Finding the biaxial strain in the (0001) plane that gives MgZn3S4 (P3m1) a chosen maximum zone-centre phonon frequency without LO shift

For MgZn3S4 (P3m1), a maximum zone-centre phonon frequency without LO shift of 399 cm⁻¹ is targeted, with a tolerance of 1 cm⁻¹. The biaxial strain in the (0001) plane is varied, and each setting is calculated with PBEsol in the unnamed code. The search is restricted to -1.5, -0.75, 0, +0.75 and +1.5 %, since runs are possible at these settings alone.

The search begins at +0.75 %, which gives 384 cm⁻¹. The value falls short of the target. A second setting, +1.5 %, is tried to see how the result responds. It gives 380 cm⁻¹. Drawing a straight line through the last two points places the target near -2.06 %. At -1.5 %, the nearest setting, the result is 399 cm⁻¹. The result meets the target of 399 cm⁻¹ within the tolerance. No further run is needed, and the search ends after three runs.